The task is to find the pressure at which LaP (rock salt) has a density of 5.77 g/cm³, within 0.02 g/cm³. Calculations with PBEsol, run in Quantum ESPRESSO, provide the answer. The available runs cover 0, 2, 4, 6 and 8 GPa and nothing in between.

Starting from 0 GPa, the calculation gives 5.28 g/cm³. The value so far is too low. Since pressure raises the density, the next setting to try is 4 GPa, which gives 5.53 g/cm³.

Drawing a straight line through the last two points puts the target near 7.8 GPa. The closest setting we can use is 8 GPa, and it yields 5.76 g/cm³. The value meets the target of 5.77 g/cm³ within the tolerance. The search is complete after three runs.